We want to find the biaxial strain in the (001) plane at which ZrSnPb2O6 (I4mm) has a mean nearest-neighbour distance of 2.164 Å, to within 0.001 Å. The calculations are done with PBE in the unnamed code. In this protocol, the allowed settings are fixed to -0.5, 0, +0.5 and +1 %. Intermediate settings cannot be run.

We begin with 0 %, which yields 2.161 Å.

Known from physics: stretching a crystal usually moves its atoms apart. With the current value too low, the search moves to +0.5 % and obtains 2.164 Å.

Since this value is within the tolerance, we stop here, after two runs.